Determination of the share of Co replaced by Ni at which LiCo2Ge (Heusler) attains a specified maximum zone-centre vibration frequency

The share of Co replaced by Ni at which the maximum zone-centre vibration frequency of LiCo2Ge (Heusler) reaches 486.16 cm⁻¹, within 1.00 cm⁻¹, is sought. It is determined by calculations with r2SCAN in the unnamed code. No settings other than 0, 33.3, 50, 83.3 and 100 % are available for runs.

The first run, at 100 %, gives 468.30 cm⁻¹. At the outermost setting used in the first run, the value came out too low, which leaves only the settings on one side. Of these, 50 % is taken next and gives 485.97 cm⁻¹. The target of 486.16 cm⁻¹ is thus reached at 50 %, with 485.97 cm⁻¹.